Among 13 crystals that contain tantalum, the search looks for a maximum zone-centre phonon frequency without LO shift of 277.75 cm⁻¹, within 20.00 cm⁻¹. Each candidate receives its own calculation with SevenNet-l3i5 in SevenNet.

The candidates and their known mean atomic masses are as follows.

| candidate | structure | mean atomic mass (u) |
|---|---|---|
| Li2TaPO6 | P4/m | 32 |
| Na2TaZnO4 | P-6m2 | 45 |
| Ta2As3 | C2/m | 117 |
| Ba3TaPb2O9 | P4/mmm | 77 |
| HfTiTa2O8 | Cmmm | 60 |
| TaMoC2 | P-6m2 | 75 |
| TaVMoC3 | P3m1 | 61 |
| TaSi7Ge4C4 | P3m1 | 45 |
| TaInSn2O6 | P4/mmm | 63 |
| K3Ta2NbO9 | P4/mmm | 48 |
| TaNbCrC3 | I4mm | 60 |
| Ta6FeNi | Pm-3 | 150 |
| NaLaTa2O6 | P4/mmm | 62 |

Among crystals that contain tantalum, a higher mean atomic mass mostly goes with a lower maximum zone-centre phonon frequency without LO shift, according to earlier results. The search uses this to choose candidates.

1. A calculation for TaVMoC3, the first candidate, gives a maximum zone-centre phonon frequency without LO shift of 625.21 cm⁻¹.
2. Since the value lies above the target, the search picks Ta6FeNi, whose mean atomic mass of 150 u is higher. It gives 226.31 cm⁻¹.
3. Since the value lies below the target, the search picks Ta2As3, whose mean atomic mass of 117 u is lower. It gives 266.10 cm⁻¹.

This crystal is the one the search looks for, so the search stops here.